## Pressure and the band gap of InCuCl4 (P2/m)

Calculations with LDA in FLEUR were used to find at which pressure the band gap of InCuCl4 (P2/m) came to 0.609 eV, within 0.020 eV. The crystal structures had been relaxed with PBE+D3(BJ) before these calculations. Runs were possible only at 0, 2, 4 and 8 GPa.

The search began at 0 GPa, which gave 0.426 eV. Because the first run had already used an extreme setting and its value was too low, the search could only move in one direction. The next run used 2 GPa, which gave 0.516 eV. A straight line through the last two runs reached the target at about 4.1 GPa. The nearest available setting was 4 GPa, which gave 0.598 eV. That value was close enough to 0.609 eV, and the search stopped there, having taken three runs.